# Screening crystals of three elements for a chosen maximum zone-centre phonon frequency without LO shift

The task is to find which of 11 crystals of three elements reaches a maximum zone-centre phonon frequency without LO shift of 296.44 cm⁻¹ ±6.00 cm⁻¹. Candidates are run one by one with PBE in GPAW. The mean nearest-neighbour distance of every candidate is already known from previous calculations:

| candidate | structure | mean nearest-neighbour distance (Å) |
|---|---|---|
| Mg2AuGe | F-43m | 2.9198 |
| Rb2TeCl6 | Fm-3m | 2.8184 |
| TaNiSi | half-Heusler | 2.4555 |
| SiGe2Sn | P-4m2 | 2.5173 |
| Ti3AlGe | Pm-3m | 2.5303 |
| ScAlSb2 | R3m | 2.7347 |
| ScHfRu2 | P4/mmm | 2.7881 |
| AlNi2Mo | Heusler | 2.5582 |
| NiRuSi | half-Heusler | 2.3886 |
| CdHgS2 | R3m | 2.5744 |
| Bi2SeO2 | I4/mmm | 2.5347 |

Earlier results for crystals of three elements show that a larger mean nearest-neighbour distance mostly goes with a lower maximum zone-centre phonon frequency without LO shift, which guides the choice here. First candidate SiGe2Sn, result 354.75 cm⁻¹. Since the value is too high, the next candidate is CdHgS2, whose mean nearest-neighbour distance is larger (2.5744 Å). Result: 275.74 cm⁻¹. By a linear estimate the target needs a mean nearest-neighbour distance of about 2.5594 Å. I ran AlNi2Mo (2.5582 Å), the nearest remaining, and got 296.30 cm⁻¹. It matches 296.44 cm⁻¹, which ends the search after three runs.